The task is to find the biaxial strain in the (0001) plane at which WSe2 (P6_3/mmc) has a mean nearest-neighbour distance of 2.514 Å, within 0.001 Å. Each trial is a PET-MAD-S 1.6+D3(BJ) calculation in UPET. The calculations can be carried out only at the following settings: -2.25, -1.5, -0.75 and 0 %.

We begin at 0 % and obtain 2.529 Å. Our value is too high at this stage. Since stretching a crystal usually moves its atoms apart, the next setting to try is −1.5 %, and it gives 2.519 Å.

From a linear estimate, about −2.25 % should hit the target. The closest available setting is −2.25 %, and its result is 2.514 Å. This lies within the tolerance, so we are finished after three runs.